The aim was to find the pressure at which HfS2 (rutile) attained a shortest interatomic distance of 2.499 Å within 0.001 Å. Calculations were performed with PBEsol in the unnamed plane-wave code. Only the settings -2, -1, 0, 0.3, 0.7, 1.5, 3, 5, 7.5 and 10 GPa were available for the calculations.

We started at −1 GPa and obtained 2.497 Å. Because pressure usually brings the atoms closer together and the last result was too low, the search proceeded to −2 GPa. This run gave 2.503 Å. No setting satisfied the tolerance. The target of 2.499 Å fell between the results for −2 GPa and −1 GPa, which are neighbours among the available settings. −1 GPa gave the nearest value, 2.497 Å. A straight-line interpolation between the two results reached the target at about −1.33 GPa.